### Adjusting biaxial strain in the (001) plane to reach a chosen maximum atomic spin moment in CaZrMn2Co2 (Imm2)

The question was at which biaxial strain in the (001) plane the maximum atomic spin moment of CaZrMn2Co2 (Imm2) came to 1.52 μB, within 0.02 μB. This was answered by LDA calculations in SIESTA. The crystal structures had been relaxed with PBEsol before these calculations. Runs were possible only at -1, 0, +1 and +2 %.

Started at 0 %. Result: 1.74 μB. Since the value was too high and one run gave no direction, the next run was placed at -1 %. Result: 1.53 μB. This result was close enough to the target of 1.52 μB, within the tolerance, and the search was finished.